# Tuning the volume per atom of MgGeN2 (Pna2_1) through the biaxial strain in the (100) plane

The aim of this part of the work was to locate the biaxial strain in the (100) plane for which the volume per atom of MgGeN2 (Pna2_1) equals 12.49 Å³ within a tolerance of 0.02 Å³. The calculations were carried out with PBE+D3 in SIESTA 5.4.2. Since runs are possible only at 0, +1, +2 and +3 %, the answer is restricted to these values.

The first calculation, at +1 %, gives 12.32 Å³. It is known that stretching a crystal usually gives it more volume. As the current result was too low, this pointed to +3 % as the next setting, and the run there gave 12.64 Å³. A straight line through the last two results reaches the target at about +2.1 %. The nearest available setting is +2 %, which gives 12.48 Å³. This is close enough to the target of 12.49 Å³ to fall within the tolerance, which ended the search.